Which of 8 crystals that contain lithium has a Debye temperature of 367.4 K, within 9.0 K? The Debye temperature is calculated with PBEsol in VASP 6.6.1, one candidate at a time. Earlier calculations give the mean nearest-neighbour distance of each candidate, listed below.

```
candidate          mean nearest-neighbour distance (Å)
LiPd7 (Fm-3m)                                    2.719
LiCo2Ge (Heusler)                                2.393
LiAl2Rh (Heusler)                                2.590
LiIn2Ru (Heusler)                                2.783
LiIrS2 (P-3m1)                                   2.445
LiBr (rock salt)                                 2.705
Li3Pd (I4/mmm)                                   2.666
Li2Zn2SbP (P-4m2)                                2.543
```

Among crystals that contain lithium, a larger mean nearest-neighbour distance has in earlier results mostly gone with a lower Debye temperature. The search makes use of this.

First, LiPd7 is calculated, giving 320.4 K.

Since the result is too low, Li3Pd is chosen next for its smaller mean nearest-neighbour distance of 2.666 Å. The result is 235.8 K.

The result for Li3Pd does not follow the rule of thumb and lies further from the target. Factors other than the mean nearest-neighbour distance must matter, so the search is continued. As the value is below the target, Li2Zn2SbP is tried next, having a smaller mean nearest-neighbour distance (2.543 Å). It yields 365.5 K.

This lies within the tolerance of the target, and the crystal is the one looked for. The search ends after three runs.